### Target volume per atom among crystals that contain titanium

Candidates are taken from 13 crystals that contain titanium and calculated one by one with VASP at the LDA level, until one has a volume per atom within 0.3 Å³ of 12.7 Å³. Mean atomic mass is already known for each candidate:

| candidate | structure | mean atomic mass (u) |
|---|---|---|
| SrTiO3 | cubic perovskite | 37 |
| TiH | P4_2/mmc | 24 |
| TiAu | WC type | 122 |
| TiAl | CsCl type | 37 |
| Y2Ti2O7 | Fd-3m | 35 |
| TiO | P4/mmm | 32 |
| PbTiO3 | P4mm | 61 |
| Ti3Al | P-6m2 | 43 |
| Ti3AlC2 | P6_3/mmc | 32 |
| ZrTi | rock salt | 70 |
| Sr2Ti | CdI2 type | 74 |
| TiNb3 | Cu3Au type | 82 |
| Ti3Sn | P6_3/mmc | 66 |

Among crystals that contain titanium, a higher mean atomic mass has mostly gone with a larger volume per atom in earlier results, and the search uses this.

1. The search starts with TiNb3, which gives 17.2 Å³.
2. The value is too high. PbTiO3, whose mean atomic mass is lower at 61 u, is calculated next and gives 12.0 Å³.
3. A straight line through the last two results puts the target at a mean atomic mass of about 64 u. Of the candidates left, Ti3Sn comes nearest, at 66 u, and it gives 16.8 Å³.

Status: no match. Expected mean atomic mass range, from the results so far and the search rule: 61 u to 66 u. Untried candidates in that range: none. Closest result: PbTiO3, with 12.0 Å³.